How to find the thickness of a film with (100) faces that gives Al4GaAs5 (I-4) a wanted mean nearest-neighbour distance

Our question is simple to state: what thickness of a film with (100) faces brings the mean nearest-neighbour distance of Al4GaAs5 (I-4) to 2.566 Å, to within 0.005 Å? Calculations with MACE-MPA-0+D3(BJ) in MACE will tell us. Runs are available at 4.5, 9, 13.5 and 18 Å and at no other settings.

The first run, at 13.5 Å, gives 2.462 Å. That is too low. With one run we cannot yet tell which way to go, so we try 9 Å next and get 2.476 Å. We moved in the right direction, just not far enough. At 4.5 Å we get 2.568 Å. This lies within the tolerance, so we are done.

The table below lists every run described above, in the order in which it was made.

\begin{tabular}{lr}
\hline
thickness (Å) & mean nearest-neighbour distance (Å) \\
\hline
13.5 & 2.462 \\
9 & 2.476 \\
4.5 & 2.568 \\
\hline
\end{tabular}